Calculations with WC in SIESTA 5.4.2 are used to find the pressure at which the lattice parameter a of Cu2SeS (P-6m2) equals 3.800 Å to within 0.006 Å. Only the settings 0, 3, 6, 9 and 12 GPa were available for the runs.

The first run, at 0 GPa, gives 3.903 Å. It is known that pressure usually shortens the lattice parameters. With the present value too high, the next run therefore uses 6 GPa, which yields 3.829 Å. From a straight line through the last two points, about 8.4 GPa should reach the target. Running at the nearest setting, 9 GPa, gives 3.801 Å. The tolerance is satisfied at this point, which concludes the search.